### The pressure that gives TiMo (Cmmm) a chosen density of states at the Fermi level

The question here is at which pressure the density of states at the Fermi level of TiMo (Cmmm) reaches 1.02 states/eV per atom, within 0.01 states/eV per atom. It is answered with LDA calculations in SIESTA 5.4.2. For this question the available runs cover 0, 4, 8, 12 and 16 GPa only.

The opening run is made at 0 GPa and comes out at 1.05 states/eV per atom.

Too high at the extreme setting, so the next run moves inward. At 4 GPa the result is 1.02 states/eV per atom. This meets the target of 1.02 states/eV per atom within the tolerance, and the search is complete.